## Selection from crystals that contain tellurium by band gap

Which of 11 crystals that contain tellurium has a band gap of 1.40 eV, within 0.09 eV, is examined here with TASK in GPAW, the band gap being calculated for one candidate at a time. Prior to these calculations, the structures were relaxed with r2SCAN+D3(BJ).

The mean atomic mass is already known for each candidate and is listed in the following table.

| candidate | mean atomic mass (u) |
|---|---|
| Bi4Te4SeS (P2/m) | 146 |
| Sb4Te4SeS (P2/m) | 111 |
| BeTe (R-3m) | 68 |
| ZnTe (R-3m) | 96 |
| TeI2 (rutile) | 127 |
| ScSbTe2Se (P2_1/m) | 100 |
| Ga2TeSe (P6_3mc) | 87 |
| Zr2TeSeS2 (Pm) | 76 |
| HgTe (P3_221) | 164 |
| BeTe (P-3m1) | 68 |
| MgTe (R-3m) | 76 |

The choice of candidates was guided by earlier results for crystals that contain tellurium, according to which those with a higher mean atomic mass mostly show a smaller band gap. A value of 1.53 eV is found for the first candidate, Ga2TeSe. To lower the result, a crystal with a higher mean atomic mass is selected: ZnTe (96 u). Its calculation yields 1.85 eV. Contrary to expectation, the calculation of ZnTe moves the result away from the target. The mean atomic mass is thus not all that counts, and the search is continued. To lower the result, a crystal with a higher mean atomic mass is selected: Sb4Te4SeS (111 u). Its calculation yields 0.59 eV. Linear estimation based on the previous two results points to a mean atomic mass of about 101 u. Accordingly, ScSbTe2Se, with 100 u, is calculated next, giving 1.39 eV. This crystal meets the target within the tolerance and is thus the one being looked for.